# Identifying a crystal with a prescribed formation energy among crystals that contain vanadium

Among 15 crystals that contain vanadium, one with a formation energy of -1.6310 eV/atom within 0.0900 eV/atom is sought. Candidates are calculated one after the other with r2SCAN using VASP 6.6.1.

Values of the mean atomic mass, available beforehand for every candidate, are collected in the table below.

| candidate | mean atomic mass (u) |
|---|---|
| TiNbV2O8 (P2/m) | 31 |
| V6InSn (Pm-3) | 67 |
| HfTi2VSi4 (Pmmm) | 55 |
| TiVCN (R3m) | 31 |
| VMoN2 (P3m1) | 44 |
| TiTaVSi6 (P2) | 50 |
| V2GaInO8 (P2) | 35 |
| Zr2TiVSi4 (Pmm2) | 49 |
| TiVGe2 (R-3m) | 61 |
| V3Ag (Cu3Au type) | 65 |
| Ti2Ta2NbVC6 (Amm2) | 56 |
| Ta6V7 (R-3m) | 111 |
| V4Pd5Pt3 (C2) | 110 |
| VWB2 (Amm2) | 64 |
| VW2Mo3C6 (P3m1) | 65 |

The choice of candidates draws on earlier results for crystals that contain vanadium, which indicate that a higher mean atomic mass mostly goes together with a higher formation energy.

For Zr2TiVSi4, the first crystal considered, the formation energy comes out as -0.5205 eV/atom.

This value is too high, so a crystal with a lower mean atomic mass is considered next: TiNbV2O8, whose mean atomic mass is 31 u. It gives -2.9092 eV/atom.

A linear estimate from the last two results puts the target near a mean atomic mass of 41 u. The closest remaining candidate is VMoN2 (44 u), which yields -0.9243 eV/atom.

Drawing a straight line through the two most recent results, the target corresponds to a mean atomic mass of roughly 39 u. Among the candidates left, V2GaInO8, with 35 u, lies closest, and its calculation gives -2.2788 eV/atom.

The search ends here without success. On the basis of the results so far and the rule that directed the search, the wanted crystal would have a mean atomic mass between 35 u and 44 u. Among the candidates not yet tried, none lies in this interval. The closest value reached was V2GaInO8's, -2.2788 eV/atom.